Screening crystals that contain nitrogen for a chosen mean nearest-neighbour distance

Task: find which of 9 crystals that contain nitrogen had a mean nearest-neighbour distance of 1.9131 Å, within 0.0100 Å. The mean nearest-neighbour distance was calculated with LDA in SIESTA 5.4.2, one candidate at a time.

The mean atomic mass of each candidate was already known:

```
candidate          mean atomic mass (u)
Ta2Nb3N5 (R-3m)                    71.1
Al2GaInN4 (Amm2)                   36.8
ZnSiN2 (P3m1)                      30.4
WMoN2 (P-6m2)                      77.0
ScInN2 (P-3m1)                     46.9
AlMoN2 (P-3m1)                     37.7
Al3Ga3Sb5N (Pmm2)                  76.1
Mg4SiGe2SnN8 (P1)                  31.3
ZrHfN2 (P-6m2)                     74.4
```

Earlier results for crystals that contain nitrogen showed that those with a higher mean atomic mass mostly had a larger mean nearest-neighbour distance. This guided the choice of candidates.

The search began with ZnSiN2. Result: 1.7689 Å.

The last result was below the target. Next was ScInN2, chosen for its higher mean atomic mass of 46.9 u, and it gave 2.2554 Å.

Fitting a straight line to the last two results pointed to a mean atomic mass of about 35.3 u. Next was Al2GaInN4, with 36.8 u, the nearest available. Result: 1.9156 Å.

That matched the target of 1.9131 Å within the tolerance, and the search among crystals stopped here.